Take 11 crystals of space group P3m1. We're looking for a density of states near the Fermi level of 0.734 states/eV per atom, to within 0.010 states/eV per atom. We compute one candidate at a time, with WC in SIESTA.

Earlier calculations gave the volume per atom for every candidate. The table lists them.

| candidate | volume per atom (Å³) |
|---|---|
| TiNbCN | 10.6 |
| Ge5C | 19.7 |
| Al2GaSb2N | 22.6 |
| In2NiCu2Au | 15.3 |
| AlIn3Sb3N | 28.5 |
| InNi2AuSb | 17.0 |
| Ga2InBiAs2 | 28.0 |
| CoCu5Ag2 | 12.8 |
| InNi2AgSb | 17.0 |
| InNi2CuSb | 15.8 |
| Si5Ge2C3 | 13.8 |

Here is a useful trend. Among crystals of space group P3m1, when the volume per atom is larger, the density of states near the Fermi level is mostly lower. Earlier results show this. We follow it. The first run is Al2GaSb2N, and it gives 0.207 states/eV per atom. Below target. Next is TiNbCN, whose volume per atom is smaller, at 10.6 Å³. We get 0.737 states/eV per atom. Good. This is the crystal we wanted.